The biaxial strain in the (001) plane required for a chosen mean nearest-neighbour distance in Al7GaAs8 (P-4m2)

For Al7GaAs8 (P-4m2), which biaxial strain in the (001) plane brings the mean nearest-neighbour distance to 2.4802 Å, within 0.0010 Å? Each trial is a PBEsol calculation in the unnamed plane-wave code. The available settings are 0, +1, +2 and +3 %. There are no runs at any other setting.

We start at +1 %. That gives 2.4638 Å. The value so far is too low. Since stretching a crystal usually moves its atoms apart, the next setting to try is +3 %, on the side that this points to. It gives 2.4800 Å. That is within the tolerance, so the search stops here.